The aim here is to find the pressure at which LiGaAsCl (I2_12_12_1) has a minimum direct gap of 1.122 eV, give or take 0.009 eV. Each run uses PBE in the unnamed code. Runs can be done only at 0, 1.5, 3 and 6 GPa, and at no other settings.

First up is 0 GPa, giving 1.195 eV. Run one used an extreme setting, and its value was too high. That leaves settings on one side only, and 3 GPa comes next, giving 1.075 eV. By a linear estimate from the last two points, the target sits at about 1.8 GPa. The run at 1.5 GPa, the closest available, gives 1.128 eV. This result is within tolerance, and the search is done.